## Adjusting share of V replaced by Nb to bring TaVN2 (P-6) to a target density of states near the Fermi level

For TaVN2 (P-6) I look for the share of V replaced by Nb that brings the density of states near the Fermi level to 0.174 states/eV per atom, give or take 0.005 states/eV per atom, using PBE in Quantum ESPRESSO. Runs are possible at 0, 33.3, 66.7 and 100 % only, so I have to work with those points.

At 33.3 % the first run gives 0.204 states/eV per atom.

Too high. With a single run I cannot tell the direction, so I make a second run at 0 %, which gives 0.243 states/eV per atom.

A straight line through the last two runs reaches the target at about 59 %. The nearest available setting is 66.7 %, which gives 0.177 states/eV per atom.

That is inside the tolerance, and I need no further runs.

For reference, here are all the runs, in the order I ran them.

```
share replaced (%)	DOS within 0.4 eV of the Fermi level (states/eV per atom)
33.3	0.204
0	0.243
66.7	0.177
```